**Finding the biaxial strain in the (001) plane that gives In3AsP2 (Cm) a chosen density**

The task is to find the biaxial strain in the (001) plane at which In3AsP2 (Cm) has a density of 4.99 g/cm³, within 0.01 g/cm³. Calculations with PBE, run in SIESTA, provide the answer. The available runs cover -3, -2, -1 and 0 % and nothing in between.

The search opens at 0 %, where the result is 4.79 g/cm³. The value so far is too low. Since stretching a crystal usually lowers its density, the next setting to try is −2 %, which gives 4.92 g/cm³. Treating the change between the last two runs as linear, we expect the target near −3.1 %. The run at −3 %, the nearest available, gives 4.99 g/cm³. This lies close enough to the target to end the search.